# CoSi2 (fluorite): mean nearest-neighbour distance against shear strain between [001] and [110]

The shear strain between [001] and [110] giving CoSi2 (fluorite) a mean nearest-neighbour distance of 2.2836 Å (within 0.0010 Å) is sought. Each run uses LDA in CP2K. Runs are available only at 0, +1.5, +3 and +4.5 %.

Initial setting +3 %, result 2.2705 Å. To see which way to go from a value that is too low, run at 0 %. It gives 2.2836 Å. The result is close enough to 2.2836 Å. Search ends.